For WMo3S8 (single layer), we look for the strain along a shortest lattice vector under uniaxial stress giving a minimum direct gap of 1.552 eV, accepting results within 0.009 eV. The calculations use PBE in VASP 6.6.1. The crystal structures were relaxed beforehand with r2SCAN. The permitted settings are fixed at 0, +1.5, +3 and +4.5 %, and no other values can be requested.

At 0 %, the initial run yields 1.678 eV. The first run used a setting at the end of the available range, and its result was too high. Only settings on one side therefore remain, and the next to try is +3 %, which gives 1.556 eV. That is within the tolerance of the target value, and no further runs are needed.